## Finding the biaxial strain in the (010) plane at which TaNbO5 (Pmn2_1) reaches a set band gap

Which biaxial strain in the (010) plane brings the band gap of TaNbO5 (Pmn2_1) to 2.30 eV, within 0.02 eV? Calculations with PBEsol, done in Quantum ESPRESSO 7.5, settle this. Calculations can be done at -1.5, -0.75, 0, +0.75 and +1.5 % and at no other setting.

The first run, at 0 %, gives 2.08 eV. The value is too low. One run does not show the direction. A second run at +0.75 % gives 1.98 eV. The last two runs define a straight line. It meets the target near -1.65 %. The closest setting is -1.5 %, which gives 2.31 eV. The result is close enough to the target. No further run is needed.